The question is at which share of F replaced by Cl the volume per atom of AgF (rock salt) reaches 19.98 Å³, within 0.30 Å³. Calculations with PBEsol in VASP 6.6.1 answer it. Runs can be carried out at 0, 33.3, 66.7 and 100 % and at no other settings.

A first calculation at 0 % yields 14.52 Å³. The first run was made at a setting at one end of the range, and its value was too low, so only settings on one side remain. The next run therefore uses 33.3 %, which gives 16.50 Å³. By a linear estimate, the target lies at about 92 %. We take the nearest available setting, 100 %. The result is 20.17 Å³. The result falls inside the tolerance. The search is complete.